The question addressed here is at which strain along [001] under uniaxial stress the band gap of Zr2TiPb3O9 (Cm) reaches 4.561 eV, within 0.008 eV. It is answered by GLLB-SC calculations in GPAW 26.7.0. The crystal structures used here had previously been relaxed with PBE. The available runs are restricted to 0, +0.75, +1.5 and +2.25 %, and no intermediate settings can be computed.

The first run, at 0 %, gives 4.720 eV.

The search began at an extreme of the available settings. The value obtained there was too high, which leaves only settings on one side. Of these, +0.75 % is taken next and gives 4.717 eV.

The last step went in the right direction but not far enough. The next run, at +2.25 %, further along, gives 4.557 eV.

This value meets the target of 4.561 eV within the tolerance, and no further run is needed.

From interpolation between the calculated points, a value of exactly 4.561 eV corresponds to about +2.213 %.